The question here is at which pressure the minimum direct gap of Si (diamond) reaches 1.38 eV, within 0.02 eV. Calculations with SCC-DFTB in DFTB+ 25.1 are used to answer it. Calculations are available only at the following settings: 0, 1, 2 and 3 GPa.

Starting at 3 GPa, the result is 1.59 eV. Starting at the limit of the range, the first run gave too high a value. The remaining settings all lie on one side of it. Of these, 2 GPa comes next. Its run gives 1.48 eV. Drawing a straight line through the two most recent results, the target lies at roughly 1.1 GPa. At the nearest setting, 1 GPa, the result is 1.38 eV. That is close enough to the target of 1.38 eV, and the search stops.